Which of 12 crystals that contain cadmium has a band gap of 1.90 eV, within 0.07 eV? The band gap is calculated with r2SCAN+rVV10 in the unnamed plane-wave code, one candidate at a time. We begin from earlier calculations, which give the following formation energy for the candidates.

```
candidate      structure  formation energy (eV/atom)
CdSnS2              P4mm                       -0.41
Hf2Cd             I4/mmm                       -0.10
Cd2AsI              P3m1                       -0.39
Mg4ZnCd2O7            Cm                       -2.25
CdSnSe2            P-6m2                       -0.33
CdSnTe2             P4mm                       -0.07
Mg2Zn3CdO6            R3                       -1.99
Mg2CdHg2Te5         C222                       -0.57
Cd4HgS5             Imm2                       -0.72
Cd4SiGeSn2O12        R-3                       -1.80
CdGeSe2             P4mm                       -0.09
BeCdSn2P4            I-4                       -0.21
```

The choice is guided by earlier results for crystals that contain cadmium, in which a higher formation energy mostly comes with a smaller band gap.

1. Our first choice is CdSnTe2, and its band gap is 0.00 eV.
2. The value falls short of the target, which points to a crystal with a lower formation energy. Mg2Zn3CdO6 has -1.99 eV/atom, and its calculation gives 1.72 eV.
3. The linear estimate from the last two results is a formation energy of about -2.19 eV/atom. Of the crystals left, Mg4ZnCd2O7, at -2.25 eV/atom, is nearest, and it gives 1.87 eV.

No further crystals need to be checked, since this one is within the tolerance of the target.